The task is to find, among 8 crystals of two elements, one with a band gap of 0.5 eV, within 0.1 eV. Candidates are calculated one after another with PBEsol+U in VASP. The atomic positions and cell shapes had already been relaxed with PBE, not with the method used for these calculations. The following table lists the candidates together with their known mean atomic mass.

```json
[
  {"candidate": "VO", "structure": "R-3m", "mean atomic mass (u)": 33.47},
  {"candidate": "In2O", "structure": "Pn-3m", "mean atomic mass (u)": 81.88},
  {"candidate": "Cu2O", "structure": "Pn-3m", "mean atomic mass (u)": 47.70},
  {"candidate": "Li2O", "structure": "Pn-3m", "mean atomic mass (u)": 9.96},
  {"candidate": "TiO2", "structure": "I4_1/amd", "mean atomic mass (u)": 26.62},
  {"candidate": "ZnAs", "structure": "Pbca", "mean atomic mass (u)": 70.15},
  {"candidate": "Ti2O", "structure": "CdI2 type", "mean atomic mass (u)": 37.24},
  {"candidate": "Ag2O", "structure": "Pn-3m", "mean atomic mass (u)": 77.25}
]
```

The choice is guided by earlier results for crystals of two elements, in which a higher mean atomic mass mostly goes with a smaller band gap.

1. Starting with Ag2O, we obtain 0.0 eV.
2. The result is too low. Going to a lower mean atomic mass leads us to ZnAs (mean atomic mass 70.15 u), with a result of 0.5 eV.

That is within the tolerance, so the search ends with this crystal.